## Going through crystals that contain silicon to match a band gap

The goal is to find, among 10 crystals that contain silicon, one with a band gap of 1.57 eV to within 0.06 eV. We compute the band gap candidate by candidate, using AM05 in VASP. For the structures, we used ones already relaxed with PBE, a separate method from the one used here. Already known for each candidate is its mean atomic mass, shown below.

| candidate | structure | mean atomic mass (u) |
|---|---|---|
| WSiGe2O8 | Immm | 40 |
| SiGe | Pnma | 50 |
| Si6GeC5 | P31m | 25 |
| ZrTiSi2 | Pmn2_1 | 49 |
| Si6GeC7 | R3m | 23 |
| V3Co4MoSi4 | P-43m | 50 |
| TaSi2 | P6_222 | 79 |
| SiGe5Sb8 | Pm | 98 |
| HfSi7C8 | P3m1 | 29 |
| Ge2SiN4 | I-42d | 33 |

We can lean on earlier results here. For crystals that contain silicon, a higher mean atomic mass mostly comes with a smaller band gap.

Our first calculation is for WSiGe2O8, which comes to 0.00 eV. The result lies below the target. The next candidate therefore has a lower mean atomic mass, namely Si6GeC7 at 23 u, and gives 1.61 eV. Finally, Si6GeC7 comes out at 1.61 eV, close enough to 1.57 eV, and we stop after two runs.